Tuning the volume per atom of TiAl (P4/mmm) by changing the pressure

We searched for the pressure at which TiAl (P4/mmm) had a volume per atom of 15.99 Å³, allowing a deviation of 0.06 Å³. All runs used MEAM in LAMMPS 22 Jul 2025. We restricted ourselves to 0, 1.5, 3 and 6 GPa, because no calculations could be carried out at any other setting.

Our first run was at 0 GPa. It gave 16.55 Å³.

At this point the value was too high. We knew that pressure lowers the volume per atom, so we chose 3 GPa as the next setting, on the side that this pointed to. It gave 16.19 Å³.

From the last two points, a straight line gave about 4.7 GPa for the target. The nearest available setting was 6 GPa. It gave 15.87 Å³.

The results for 3 GPa and 6 GPa lay on either side of the target of 15.99 Å³, but each was outside the tolerance. Because 3 GPa and 6 GPa were adjacent settings, the search stopped here. The nearest result came from 6 GPa, at 15.87 Å³. Interpolating linearly, we found that the target would be met at about 4.9 GPa.